### Determination of the share of Al replaced by Ga at which Al2InN3 (Cm) attains a given band gap

Calculations with PBE in Quantum ESPRESSO are used to determine the share of Al replaced by Ga at which the band gap of Al2InN3 (Cm) equals 1.51 eV, within 0.05 eV. Calculations can be carried out at the following settings only: 0, 25, 50, 75 and 100 %.

A first run is made at 100 %, and a value of 0.71 eV is obtained. The first run was made at the extreme setting, and the value obtained is too low. Only settings on one side remain, so 75 % is taken next. It gives 0.98 eV.

From a linear estimate based on the last two results, the target should be reached near 26 %. The run is therefore made at 25 %, the closest setting available, and 1.53 eV is obtained. This value is accepted, as it lies within the tolerance of the target.

In the table that follows, the runs are reproduced in the sequence in which they were carried out.

```
share replaced (%)  band gap (eV)
100                          0.71
75                           0.98
25                           1.53
```